The question is at which pressure the band gap of KZr2BiO6 (Pmm2) reaches 3.364 eV, within 0.010 eV. Calculations with PBE in VASP answer it. The set of accessible settings is limited to 0, 2.5, 5 and 10 GPa.

The first run is made at 10 GPa. It gives 3.527 eV. Step one took the extreme setting. The value came out too high. This leaves settings on a single side. 2.5 GPa is chosen next. The result is 3.364 eV. This value is within the tolerance around the target of 3.364 eV. The search is complete after two runs.